The aim is to find the biaxial strain in the (100) plane giving TiAl (P4/mmm) an in-plane stress of 2.8 GPa, accurate to 0.5 GPa. Each run is an LDA calculation in CP2K 2026.2. Only the settings -2.4, -1.2, +1.2 and +2.4 % are available for runs.

We start at +2.4 %, which gives 5.2 GPa. So far the result is too high, and we know that more stretching needs more tensile stress. That points to +1.2 % as the next setting. It gives 2.7 GPa. The result lies within the tolerance, which ends the search after two runs.